Let's find which of 15 point defects in crystals that contain selenium reaches a change in volume per atom of -1.83 %, within 0.20 %. The change in volume per atom of each candidate comes from PBE+D3(BJ) in VASP 6.6.1, one at a time.

The table below lists the distance to the site's neighbours for every candidate, taken from earlier calculations.

| candidate | crystal structure | defect | mean distance to neighbours (Å) |
|---|---|---|---|
| ZrHfSe3S | P3m1 | Bi-doped, cell of 24 atoms | 3.030 |
| ZrTeSe | P-6m2 | Sb-doped, cell of 24 atoms | 2.889 |
| TaWSe2S2 | P3m1 | 12.5% P | 2.439 |
| W4SeS7 | Pm | 12.5% Ga | 2.446 |
| WMoSe4 | P-3m1 | Cl-doped, cell of 36 atoms | 2.489 |
| NbWSe4 | P-3m1 | V-doped, cell of 36 atoms | 2.500 |
| ZrSnSe2S2 | P3m1 | Br-doped, cell of 24 atoms | 2.879 |
| WMo3Se4S4 | P3m1 | 25% P | 2.403 |
| GaInSeS | P3m1 | 8.33% As | 2.568 |
| ZrHf2Te3Se3 | Cm | 11.1% As | 2.641 |
| Sn2Se3S | P3m1 | Sb-doped, cell of 24 atoms | 2.760 |
| WMo2Se3S3 | Cm | Sb-doped, cell of 27 atoms | 2.733 |
| Ga6In2Se5S3 | P3m1 | 5.56% Cd | 2.603 |
| In6Te3Se2S | P3m1 | Pb-doped, cell of 48 atoms | 2.889 |
| TiSnSe2S2 | P3m1 | In-doped, cell of 24 atoms | 2.594 |

The choice is guided by earlier results for point defects in crystals that contain selenium, in which a larger distance to the site's neighbours mostly came with a larger change in volume per atom. The first candidate is Sb-doped WMo2Se3S3, which gives 0.32 %. The value is above the target, so we move to TaWSe2S2 with 12.5% P, with its smaller distance to the site's neighbours of 2.439 Å. It gives 0.03 %. We're over the target, so the next candidate should have a smaller distance to the site's neighbours. WMo3Se4S4 with 25% P has 2.403 Å, and it comes out at -1.95 %. Since the result is within the tolerance of the target value, this is the crystal we wanted.